We want to know at which biaxial strain in the (10-10) plane the volume per atom of Ba2Cu2AsP (P-6m2) comes to 22.953 Å³, allowing 0.100 Å³ either way. PET-OMAD-S calculations in UPET 0.3.1 will tell us. Keep in mind that runs exist for -3, -1.5, 0, +1.5 and +3 % only.

The calculation at 0 % comes out at 23.468 Å³.

So far the value is too high. Since stretching a crystal usually gives it more volume, the next run uses −3 %, which gives 22.535 Å³.

A straight line through the last two runs reaches the target at about −1.7 %. The nearest available setting is −1.5 %, which gives 22.989 Å³.

We are within the tolerance now, so the search stops here after three runs.